# TiSiO4 (Cmmm): adjusting share of O replaced by F to reach a chosen distance to the site's neighbours

The question here is which share of O replaced by F gives TiSiO4 (Cmmm) a distance to the site's neighbours of 1.945 Å, within 0.040 Å. We calculate the distance to the site's neighbours with AM05, using VASP 6.6.1. For this question, the available settings are 0, 6.25, 12.5 and 25 %, and we cannot compute any values in between.

The search starts at 25 %, where the result is 2.070 Å. I start at one end of the range, and the result is too high. This leaves settings on one side only. With 6.25 %, the value becomes 2.058 Å. The last step goes in the right direction but not far enough, so we move on to 0 %. This gives 1.872 Å. The target of 1.945 Å lies between the results for 0 % and 6.25 %, two neighbouring settings, but neither result falls within the tolerance. The closest is 0 %, with 1.872 Å. A straight line between the two results reaches the target at about 2.5 %.